PBE calculations in VASP, one candidate at a time, are used to find which of 8 crystals that contain strontium reaches a density of 3.01 g/cm³ within 0.06 g/cm³. Already known for all candidates is the mean atomic mass, shown below.

```
candidate   structure  mean atomic mass (u)
SrB2Te4          I422                 88.52
Sr3Hf           Fm-3m                110.34
Sr3Bi           P-6m2                117.96
SrIr3      Cu3Au type                166.07
Sr3Ru      Cu3Au type                 90.98
SrPrI           P-6m2                118.48
SrAlO4            P-1                 29.77
SrSi4            Cmmm                 39.99
```

For crystals that contain strontium, earlier results link a higher mean atomic mass mostly to a higher density. This guides the selection.

First, SrB2Te4 is calculated: 5.06 g/cm³.

Since the value lies above the target, we turn to SrSi4, whose mean atomic mass is lower at 39.99 u. It gives 3.05 g/cm³.

With this result, the crystal matching 3.01 g/cm³ is found.